# Finding the pressure that gives TiSe2 (CdI2 type) a target Fermi velocity

The question is which pressure gives TiSe2 (CdI2 type) a Fermi velocity of 4.28 ×10⁵ m/s, within 0.01 ×10⁵ m/s. Runs at several settings with PBE+D3(BJ) in VASP answer it. For reference, the available settings are 0, 0.5, 1, 1.5 and 2 GPa, and no others.

We begin at 1 GPa, which gives 4.35 ×10⁵ m/s. That lies too high. To see how the value responds, a second run follows at 2 GPa, giving 4.49 ×10⁵ m/s. A straight line through the last two runs reaches the target at about 0.50 GPa. The nearest available setting is 0.5 GPa, which gives 4.28 ×10⁵ m/s. This falls within the tolerance, so the search is complete.